Using PBEsol in GPAW, I searched for the biaxial strain in the (001) plane that brings the strain normal to the plane of TiH (P4_2/mmc) to -2.37 %, within 0.20 %. The settings are limited to -2.4, -1.2, +1.2 and +2.4 %, so any run has to use one of them.

The search began at -2.4 %, with a result of 2.12 %. The current value is too high. A crystal that is stretched in a plane usually gets thinner across it, so I chose -1.2 % as the next setting. It gave 1.07 %. A linear estimate from the last two runs points to about +2.7 %. I used +2.4 %, the closest available setting, and it gave -2.24 %. Since this lies within the tolerance, no further runs were needed. The search took three runs in total.

Here is the complete list of runs, in the sequence in which I made them:

| strain (%) | normal strain (%) |
|---|---|
| -2.4 | 2.12 |
| -1.2 | 1.07 |
| 2.4 | -2.24 |